Out of 12 crystals that contain titanium, which one has a maximum zone-centre phonon frequency without LO shift of 793 cm⁻¹, within 20 cm⁻¹? We calculate maximum zone-centre phonon frequency without LO shift one candidate at a time with PBE in the unnamed code. Here is the mean nearest-neighbour distance of each candidate, from earlier calculations:

| candidate | mean nearest-neighbour distance (Å) |
|---|---|
| TiGe (zinc blende) | 2.531 |
| TiAg2MoO6 (P4/mmm) | 2.061 |
| TiRuPb2O6 (P4/mmm) | 2.135 |
| Ti4SiGe (P-6m2) | 2.603 |
| TiNbInC (P-6m2) | 2.373 |
| TiNb (Cmmm) | 2.836 |
| LiLaZrTiO6 (P2/m) | 2.097 |
| HfTiO4 (P-4m2) | 1.984 |
| YTiTa2O8 (C2) | 1.966 |
| Ti2MnRu (P4/mmm) | 2.614 |
| YTiSi (P4/nmm) | 2.791 |
| HfTiGe2O6 (P4/mmm) | 2.113 |

For crystals that contain titanium, a larger mean nearest-neighbour distance has mostly gone with a lower maximum zone-centre phonon frequency without LO shift in earlier results, so that's a useful guide here. First up is Ti4SiGe: 346 cm⁻¹. This is too low. A crystal with a smaller mean nearest-neighbour distance is next. This is HfTiO4, with a mean nearest-neighbour distance of 1.984 Å. It gives 671 cm⁻¹. Since the result is below the target, we pick YTiTa2O8 with its smaller mean nearest-neighbour distance of 1.966 Å. That gives 776 cm⁻¹. So the search stops here: this crystal is the one, found after three runs.